The question was at which pressure the lattice parameter a of BaSrPdO3 (Imm2) would be 3.6166 Å, with a tolerance of 0.0100 Å. It was answered by runs with PBEsol in VASP 6.6.1. At no setting other than 0, 3, 6 and 12 GPa was a run possible.

A first calculation at 0 GPa yielded 3.7022 Å. The result up to this point was too high. Because pressure usually shortens the lattice parameters, the setting was changed to 6 GPa. This gave 3.5983 Å. The results at 0 GPa and 6 GPa fell on either side of the target, so 3 GPa, between them, was chosen next. The result was 3.6481 Å. The search ended without a matching setting. Between 3 GPa and 6 GPa, which were adjacent, the results bracketed 3.6166 Å without either lying within the tolerance. The nearest value, 3.5983 Å, belonged to 6 GPa. A straight line through both results crossed 3.6166 Å near 4.9 GPa.